Finding the share of P replaced by As for a target formation energy in Al5InP6 (Cm)

At which share of P replaced by As does the formation energy of Al5InP6 (Cm) come to −0.3738 eV/atom? The answer is found by calculations with MACE-MPA-0+D3(BJ) in MACE. A deviation of up to 0.0070 eV/atom is accepted. Only the settings 0, 33.3, 50, 83.3 and 100 % are available for runs.

A first calculation is made at 33.3 %. It returns −0.4648 eV/atom. The result lies below the target. The direction of change is not yet known. The next run, at 0 %, gives −0.5072 eV/atom. The last step went in the wrong direction. The next run is at 83.3 %, on the other side. It gives −0.4004 eV/atom. The last step fell short. The search continues past it, at 100 %. The calculation gives −0.3751 eV/atom. The result matches the target of −0.3738 eV/atom within the tolerance. No further runs are needed.